## Tuning the minimum direct gap of Si3N4 (P6_3/m) by means of the biaxial strain in the (11-20) plane

The aim here is to find the biaxial strain in the (11-20) plane at which Si3N4 (P6_3/m) has a minimum direct gap of 4.24 eV, within 0.02 eV, using PBEsol calculations in GPAW. Calculations can be carried out only at 0, +1, +2 and +3 %, so any answer is restricted to these settings.

We start at 0 %, which gives 4.39 eV.

The first run used a setting at the end of the available range, and its result was too high. Only settings on one side therefore remain, and the next to try is +1 %, which gives 4.25 eV. This meets the target of 4.24 eV within the tolerance, which concludes the search.